Locating the biaxial strain in the (0001) plane at which LiNbO2 (P6_3/mmc) reached the desired band gap

For LiNbO2 (P6_3/mmc), the aim was to find the biaxial strain in the (0001) plane at which the band gap came to 1.61 eV, to within 0.01 eV. This was done by calculations with PBEsol, using VASP. No settings other than -1.5, -0.75, 0, +0.75 and +1.5 % could be used for the runs.

At -1.5 %, the first calculation yielded 1.75 eV. The first run used the extreme setting at one end of the available range, and its value was already too high. Only settings on one side of it could therefore bring the value down, and the next run used -0.75 %, which gave 1.72 eV. A straight line through the last two runs reached the target at about +2.00 %. The nearest available setting was +1.5 %, which gave 1.57 eV. A linear estimate from the last two runs placed the target near +0.90 %. The run was made at the nearest available setting, +0.75 %, and gave 1.61 eV. This result met the target of 1.61 eV within the tolerance, which ended the search after four runs.